# HfN (rock salt): share of Hf replaced by Ti required for a given mean nearest-neighbour distance

We seek the share of Hf replaced by Ti that brings the mean nearest-neighbour distance of HfN (rock salt) to 2.19 Å, within 0.01 Å, using PBEsol calculations in VASP 6.6.1. The admissible settings are 0, 33.3, 66.7 and 100 %, and no others.

At 66.7 %, the first run gives 2.13 Å.
The value is too low. One run does not give the direction, so a second run follows at 0 %: 2.24 Å.
By a straight line through the last two points, the target lies at about 30 %. Next run at 33.3 %, the nearest possible setting, gives 2.19 Å.
This is within the tolerance, and the search ends.

Summary of runs in the sequence carried out:

| share replaced (%) | mean nearest-neighbour distance (Å) |
|---|---|
| 66.7 | 2.13 |
| 0 | 2.24 |
| 33.3 | 2.19 |